Which of 14 films that contain oxygen has an electron affinity of 3.024 eV, within 0.200 eV, is determined with r2SCAN in VASP 6.6.1, the electron affinity being calculated for one candidate at a time.

The table below lists the band gap of the candidates as known from earlier calculations.

```
candidate       crystal structure                   film  band gap (eV)
MgZnO2(001)              I4_1/amd                  4.3 Å            1.8
NaNO2(100)                   Imm2                  7.1 Å            2.8
MoO2(111)                       –  8 Å, O at the surface            1.1
MgZn2O3(010)                 Imm2                 14.5 Å            2.1
Ag4WO4(001)                I4/mmm                  7.3 Å            0.2
HfSnO4(110)                I4_1md                  9.7 Å            3.0
LiBO2(010)                 P2_1/c                  8.7 Å            6.0
GeO2(0001)                 P3_221                 11.4 Å            4.2
TaNO(100)                  P2_1/c                  4.9 Å            1.5
GeSnO4(100)                 I-4m2                  3.9 Å            2.8
Ba2TaBiO6(010)               C2/m                 12.2 Å            2.9
Ga2O3(0001)                  R-3c                  9.0 Å            3.5
LiScO2(001)              P4_12_12                  4.9 Å            3.7
K2HBrO(100)                P2_1/m                  6.3 Å            4.0
```

Among films that contain oxygen, a smaller electron affinity is mostly seen where the band gap is larger, according to earlier results. This guides the selection.

For Ba2TaBiO6(010), taken first, the electron affinity is found to be 2.399 eV.

This is too low, so a crystal with a smaller band gap is taken next: MgZn2O3(010), with 2.1 eV. It gives 4.203 eV.

This is too high, so a crystal with a larger band gap is taken next: NaNO2(100), with 2.8 eV. It gives 3.061 eV.

This crystal matches the target of 3.024 eV, and the search is stopped.